### Searching over strain along [0001] under uniaxial stress for a target minimum direct gap in BaPbSO (R3m)

Here we search for one setting. What strain along [0001] under uniaxial stress brings the minimum direct gap of BaPbSO (R3m) to 1.870 eV? We accept any result within 0.005 eV. The runs use VASP with PBE. Runs are possible at -2, -1, 0, +1 and +2 %, and at no other setting.

Run one, at 0 %, gives 1.922 eV.

That is too high. One run does not tell us which way to go. So we make a second run, at -1 %. It gives 1.895 eV.

Draw a straight line through the last two runs. It reaches the target at about -1.9 %. The nearest available setting is -2 %. It gives 1.870 eV.

That is within the tolerance, so the search ends.